**Selection of a crystal from crystals of space group P-6 by its maximum zone-centre phonon frequency without LO shift**

Among 13 crystals of space group P-6, one with a maximum zone-centre phonon frequency without LO shift of 653 cm⁻¹ is sought. The tolerance is 20 cm⁻¹. Calculations use PET-OMat-S in UPET 0.3.1 and cover one candidate per run.

Input data: the bulk modulus of each candidate, from earlier calculations.

\begin{tabular}{lr}
\hline
candidate & bulk modulus (GPa) \\
\hline
AlPd6BBi & 134.7 \\
TiTa2N3 & 261.3 \\
TaWCN & 309.6 \\
Hf3Co3SiGe2 & 169.1 \\
Lu3Mn3Ga2Si & 79.8 \\
TaNb2Cr3C6 & 260.1 \\
Ca2AlCd2As & 44.8 \\
Mn3Pd3AsP2 & 94.8 \\
Ni6SiGe2 & 174.8 \\
Ta2MoN3 & 306.4 \\
Hf6SiSnB & 127.1 \\
Ni3Mo3SiGe2 & 203.4 \\
CaMgGeSe3 & 40.9 \\
\hline
\end{tabular}

Earlier results cover crystals of space group P-6. Within this group, the maximum zone-centre phonon frequency without LO shift is mostly higher when the bulk modulus is higher. This trend guides the next choice.

The first calculation is for Hf3Co3SiGe2. The result is 400 cm⁻¹.

Since the value is too low, Ta2MoN3 follows. Its bulk modulus of 306.4 GPa is higher. The calculation gives 661 cm⁻¹.

This is the crystal looked for. The search concludes.